The task is to find the shear strain between [110] and [001] at which Cu3Ru (P4/mmm) has a mean nearest-neighbour distance of 2.4990 Å, within 0.0020 Å. The runs use PBEsol in VASP. Runs can be made only at 0, +1.5, +3 and +4.5 %. Settings in between cannot be run.

A first calculation at +1.5 % yields 2.5164 Å. The result exceeds the target. To find the direction, a second run is made at +3 %. Result: 2.5002 Å. The tolerance is met. The search stops here.